# Finding the biaxial strain in the (110) plane that gives Li2Se (antifluorite) a target volume per atom

The question here is at which biaxial strain in the (110) plane the volume per atom of Li2Se (antifluorite) reaches 17.80 Å³, within 0.02 Å³. We answer it with PBEsol calculations in Quantum ESPRESSO 7.5. Only the following settings are available for runs: 0, +0.5, +1 and +1.5 %.

Running at 0 % first, we obtain 17.52 Å³.

We know that stretching a crystal usually gives it more volume. With the current value too low, the workflow steps to +1 % and obtains 17.79 Å³.

The result falls within the tolerance, which completes the search.